Screening crystals of space group P-4m2 that contain nitrogen for a target lattice parameter a

Search among 9 crystals of space group P-4m2 that contain nitrogen for a lattice parameter a of 2.886 Å, tolerance 0.040 Å. Method: r2SCAN+rVV10 in VASP, one candidate per run. The search starts from the known mean atomic mass of each crystal, listed here.

| candidate | mean atomic mass (u) |
|---|---|
| B2AsN | 27.6 |
| ScAlN2 | 25.0 |
| GaAlN2 | 31.2 |
| Cu2NF | 40.0 |
| B2PN | 16.7 |
| In2PN | 68.7 |
| Al2PN | 24.7 |
| In2AsN | 79.6 |
| Ga2PN | 46.1 |

Earlier results for crystals of space group P-4m2 that contain nitrogen show that a higher mean atomic mass mostly goes with a larger lattice parameter a. This guides the choice. Start: GaAlN2, with a lattice parameter a of 3.137 Å. Above target. Next candidate: B2PN, whose mean atomic mass is lower at 16.7 u. Result: 2.898 Å. This crystal fits the target 2.886 Å. The search ends here, after two runs.